Which of 10 crystals of space group P-4m2 has an effective hole mass of 1.52 mₑ, within 0.05 mₑ? The effective hole mass is calculated for one candidate at a time. The calculations use PBE in VASP.

Each candidate's minimum direct gap comes from an earlier calculation. The table gathers these values.

| candidate | minimum direct gap (eV) |
|---|---|
| Tl2Cd2I3Cl3 | 1.480 |
| Zr2HfSiO8 | 1.642 |
| AlIn5P6 | 0.763 |
| Cs2Ge2Br3Cl3 | 0.906 |
| Zr2HfGeO8 | 1.005 |
| Si11Ge | 0.659 |
| Si3Ge | 0.679 |
| B4Sb3As | 0.680 |
| Ti2Pt2SiGe | 0.876 |
| Zr2HfSnO8 | 2.404 |

Earlier results for crystals of space group P-4m2 show a trend. Those with a larger minimum direct gap mostly have a larger effective hole mass. This guides the choice.

The first candidate is Zr2HfGeO8. Its effective hole mass comes out at 1.44 mₑ.

That is too low. So the next crystal should have a larger minimum direct gap. The choice is Tl2Cd2I3Cl3, with a minimum direct gap of 1.480 eV. It gives 0.52 mₑ.

The result for Tl2Cd2I3Cl3 moved away from the target. This goes against the rule of thumb. So the minimum direct gap is not all that counts. The search goes on. Since the value is too low, the next crystal should have a larger minimum direct gap. The choice is Zr2HfSnO8, at 2.404 eV, and it yields 1.51 mₑ.

The search ends here. This crystal is the one sought.